An ionisation energy of 5.6 eV, to within 0.1 eV, is wanted from among 10 films that contain selenium. The ionisation energy is worked out in VASP with PBE, one crystal at a time.

The mean nearest-neighbour distance of every candidate is already known from earlier calculations. The values are these.

| candidate | crystal structure | film | mean nearest-neighbour distance (Å) |
|---|---|---|---|
| YbTlSeS(11-20) | R3m | 8.4 Å | 2.7377 |
| Zn3Se2S(11-20) | P3m1 | 6.0 Å | 2.3690 |
| MgZnSe2(11-20) | P3m1 | 10.4 Å | 2.4832 |
| Zn2SeS(11-20) | P3m1 | 5.9 Å | 2.3342 |
| Zn2CdSe3(11-20) | P3m1 | 6.2 Å | 2.4702 |
| Zn3Be3Se2S4(010) | Cm | 5.6 Å | 2.1365 |
| Cd3TeSeS(010) | Cm | 6.6 Å | 2.5967 |
| Pb2SeS(110) | P4/mmm | 12.0 Å | 2.8113 |
| Mg4CdSe5(11-20) | R3m | 4.3 Å | 2.5223 |
| ZnSe(11-20) | wurtzite | 8.1 Å | 2.4244 |

In earlier results for films that contain selenium, the ionisation energy was mostly lower where the mean nearest-neighbour distance was larger. This rule, limited to films that contain selenium, informs the selection. First candidate: Pb2SeS(110). It gives 4.5 eV. The result falls short. Choosing a smaller mean nearest-neighbour distance leads to ZnSe(11-20) (2.4244 Å), which gives 5.9 eV. Linear estimate from the last two results: a mean nearest-neighbour distance of about 2.5073 Å. The closest remaining candidate is Mg4CdSe5(11-20), at 2.5223 Å. It gives 6.3 eV. Against the rule of thumb, Mg4CdSe5(11-20) ends up further from the target. Clearly mean nearest-neighbour distance is not the only factor. The search goes on. Since the value is too high, YbTlSeS(11-20) is chosen for its larger mean nearest-neighbour distance of 2.7377 Å. Its result is 5.0 eV. A straight line through the last two results puts the target at a mean nearest-neighbour distance of about 2.6383 Å. Of those left, Cd3TeSeS(010) comes nearest (2.5967 Å) and gives 5.6 eV. This is the crystal in question, and the search ends.